**Determination of the biaxial strain in the (001) plane at which Ac2ZnSn (Heusler) attains a target density**

We searched for the biaxial strain in the (001) plane that brought the density of Ac2ZnSn (Heusler) to 8.54 g/cm³, within 0.01 g/cm³, using PBEsol calculations performed with the unnamed code. The grid of settings comprised -1, -0.5, 0, +0.5 and +1 % only.

A first calculation was made at 0 % and gave 8.60 g/cm³. Because stretching a crystal usually lowers its density, and the result up to that point was too high, +0.5 % was chosen next. It gave 8.57 g/cm³.

According to a linear estimate based on the last two runs, the target lay at about +1.00 %. The next run was therefore made at +1 %, giving 8.54 g/cm³. The run at +1 % gave 8.54 g/cm³, which met the target of 8.54 g/cm³.